Searching crystals of space group Pm that contain oxygen for a wanted band gap

This search asks which of 8 crystals of space group Pm that contain oxygen reaches a band gap of 1.8 eV, within 0.1 eV. We use WC in Quantum ESPRESSO 7.5 and calculate one candidate at a time. Before these calculations, the structures had been relaxed with another method, r2SCAN. The mean atomic mass is already known for every candidate and is listed in the table below.

| candidate | mean atomic mass (u) |
|---|---|
| HfW2SnO10 | 59 |
| TiTaNb2O8 | 45 |
| ZrSiGe2O8 | 33 |
| NaLiHf4Bi2O12 | 68 |
| WSnO5 | 55 |
| NaLiSc2Hf4O12 | 51 |
| TiTaNbVO8 | 42 |
| TaNb2VO10 | 41 |

Our choice was guided by earlier results for crystals of space group Pm that contain oxygen, which show that those with a higher mean atomic mass mostly also have a larger band gap.

We begin the search with NaLiHf4Bi2O12 and obtain a band gap of 3.5 eV.

That is too high. The next candidate should have a lower mean atomic mass, so we choose WSnO5, with 55 u, and obtain 1.8 eV.

That matches the target of 1.8 eV, and so this crystal is the one sought. The search took two runs in total.